One candidate at a time, the c-axis lattice thermal conductivity at 300 K is calculated with PBEsol in the unnamed code until one of 9 crystals that contain aluminium gives 48 W/(m K) within 1 W/(m K). Transverse speed of sound of each candidate, from earlier calculations:

```json
[
  {"candidate": "Mg2AlAgSe4", "structure": "I-42m", "transverse speed of sound (km/s)": 1.98},
  {"candidate": "Al6AsN5", "structure": "P31m", "transverse speed of sound (km/s)": 5.12},
  {"candidate": "AlInO3", "structure": "R32", "transverse speed of sound (km/s)": 3.88},
  {"candidate": "AlGaIn2Sb4", "structure": "P-4m2", "transverse speed of sound (km/s)": 2.10},
  {"candidate": "AlIn5As2P4", "structure": "P3m1", "transverse speed of sound (km/s)": 2.50},
  {"candidate": "Al2In4As5P", "structure": "P3m1", "transverse speed of sound (km/s)": 2.48},
  {"candidate": "GaAlAs2", "structure": "P3m1", "transverse speed of sound (km/s)": 2.98},
  {"candidate": "AlIn5Sb3As3", "structure": "P3m1", "transverse speed of sound (km/s)": 2.07},
  {"candidate": "AlIn4As5", "structure": "R3m", "transverse speed of sound (km/s)": 2.31}
]
```

The choice of candidate relies on earlier results for crystals that contain aluminium, in which a higher transverse speed of sound mostly came with a higher c-axis lattice thermal conductivity at 300 K.

1. Starting with AlGaIn2Sb4, the c-axis lattice thermal conductivity at 300 K comes out as 10 W/(m K).
2. Since the value is below the target, Al6AsN5 follows, with its higher transverse speed of sound of 5.12 km/s. It gives 48 W/(m K).

This crystal is the one sought. Search complete.